**Adjusting pressure to set the lattice parameter c of V6As5P (P-62m)**

For V6As5P (P-62m), the pressure giving a lattice parameter c of 6.4884 Å, within 0.0009 Å, was sought. The runs used PBEsol in GPAW. Runs were available for 0, 1.5, 3 and 6 GPa, and only for these.

The first run, at 0 GPa, gave 6.4778 Å. The value from the first run was too low. That run had used an extreme setting, so all remaining settings lay on one side of it, and 3 GPa came next, giving 6.4884 Å. The result lay within the tolerance of the target, so no further runs were made.